## Locating a prescribed transverse speed of sound within crystals that contain zinc

This section searches 14 crystals that contain zinc for a transverse speed of sound of 2.8 km/s, with a tolerance of 0.1 km/s. The calculations use PBEsol in VASP 6.6.1 and proceed candidate by candidate. For each candidate, the volume per atom is already known from previous calculations. The table below shows these values.

```
candidate	volume per atom (Å³)
MgZn2Te3 (I-4m2)	29.7
MgZn3Cd2S6 (P31m)	21.5
Mg2ZnCdTe4 (Cm)	32.2
MgZn2CdO4 (I-42m)	12.8
Zn3CdSeS3 (Pm)	21.3
ZnTe (P6_222)	25.1
ZnCdHgSe3 (Imm2)	26.4
Sc2ZnPd (Heusler)	17.8
MgZnHg2Se4 (Pmm2)	26.5
MgZn2CdS4 (I-42m)	21.3
LiZnN (P2_1/c)	11.0
NaZn3 (Cu3Au type)	17.0
ZnNi3 (Cu3Au type)	10.9
Mg2ZnCdSe4 (R-3m)	20.4
```

Among crystals that contain zinc, a larger volume per atom has in earlier results mostly gone together with a lower transverse speed of sound. The search draws on this tendency. The search starts with Mg2ZnCdTe4. The result is 1.7 km/s. Since the value is too low, the next candidate should have a smaller volume per atom. For NaZn3 (17.0 Å³), the result is 1.8 km/s. The next candidate, ZnNi3, has a smaller volume per atom of 10.9 Å³, since the last result was too low. It gives 2.8 km/s. With this result the target is met within the tolerance. This crystal is the answer, and the search took three runs.